Calculations with PBEsol in GPAW 26.7.0 are used to determine the biaxial strain in the (001) plane at which Te5Se7 (P1) attains a volume per atom of 27.49 Å³, to within 0.03 Å³. The search is confined to the settings -2, -1, 0, +1 and +2 %, since these are the only ones at which a run can be made.

We begin at 0 %, where the calculation gives 27.12 Å³.

It is known that stretching a crystal usually gives it more volume. With the current value too low, this fixes the side on which the search must continue, and the run with +2 % returned 27.51 Å³.

With this value inside the tolerance, the search comes to an end.

Interpolating between the runs, one would reach exactly 27.49 Å³ at about +1.90 %.